Choosing the thickness of a film with (001) faces for a target electron affinity in CdO (rock salt)

For CdO (rock salt), we search for the thickness of a film with (001) faces that gives an electron affinity of 4.84 eV, with a tolerance of 0.01 eV. The calculations use r2SCAN in VASP. Calculations are limited to this set: 7.1, 11.8, 16.5 and 21.2 Å.

The first setting is 11.8 Å, which gives 4.80 eV. The value is below the target, but from a single run we cannot tell the direction. A second run at 7.1 Å gives 4.73 eV. The result moved the wrong way, so we turn around and run at 16.5 Å. This gives 4.84 eV. The result lies within the tolerance, which completes the search.